Picking a crystal by its density from crystals of three elements

Using PBEsol in VASP 6.6.1, I calculate the density of 10 crystals of three elements one by one until one comes to 4.601 g/cm³, within 0.200 g/cm³. The mean atomic mass is known for all candidates. The table below shows it.

```
candidate  structure  mean atomic mass (u)
Cr3Ru3P2          Pm                    65
K4TeSe        P4/mmm                    60
In2NiAg         P2/m                    99
NbO2F         P4/mmm                    36
CaZn2O3         P3m1                    36
AlIn3As4        Pmm2                    84
CaCdPd2      Heusler                    91
MgCu2Te3        P3m1                    89
Cd4Se3S       P4/mmm                    90
Cd3S3O10        P2_1                    37
```

For crystals of three elements, a higher mean atomic mass has mostly gone with a higher density in earlier results, and this guides my choice.

I start with Cd4Se3S. The calculation gives 6.848 g/cm³.

Too high. The next candidate should have a lower mean atomic mass, so I pick Cr3Ru3P2 (65 u), which gives 8.719 g/cm³.

This does not follow the rule of thumb: the result for Cr3Ru3P2 is further from the target. So mean atomic mass is not everything, and the search goes on. Since the value is too high, I move to NbO2F, whose mean atomic mass is lower at 36 u. The result is 3.959 g/cm³.

By a straight line through the two latest results, the target should lie at a mean atomic mass near 40 u. The remaining crystal closest to this is Cd3S3O10 (37 u). Its result is 4.606 g/cm³.

It matches the target of 4.601 g/cm³ within the tolerance, so this is the crystal I was looking for.